The target is a formation energy of -2.5186 eV/atom, within 0.0900 eV/atom, and the candidates are 13 crystals of space group Imma. Calculations with LDA in CP2K 2026.2 are run for one candidate after another. The mean atomic mass of each candidate is already known and is listed below.

```
candidate	mean atomic mass (u)
LaYI2O2	85.60
TiHgO3	59.29
Pb2C	142.14
CdTiO3	41.65
Ge4Se3S	69.94
TiSnS4	49.14
InGaZnO4	44.85
Pb4Se3S	137.22
GaInCdO4	51.56
Sn4Se3S	92.98
Ge2SnN4	45.71
ZnAlGaO4	32.30
Ca3GeS	44.98
```

For crystals of space group Imma, earlier results indicate that the formation energy is mostly higher where the mean atomic mass is higher. The search uses this to decide which candidate to try.

For the first candidate, Pb4Se3S, the calculation gives -0.5769 eV/atom. Because the value is too high, the search turns to Ge4Se3S, which has a lower mean atomic mass (69.94 u). The calculation gives -0.2391 eV/atom. With Ge4Se3S, the result moved away from the target instead of toward it. The mean atomic mass is a useful guide but not a complete one, and the search continues. Since the value is too high, a candidate with a lower mean atomic mass is chosen next. This is CdTiO3, whose mean atomic mass is 41.65 u, and its result is -2.5170 eV/atom. That meets the target of -2.5186 eV/atom within the tolerance, and the search stops after three runs.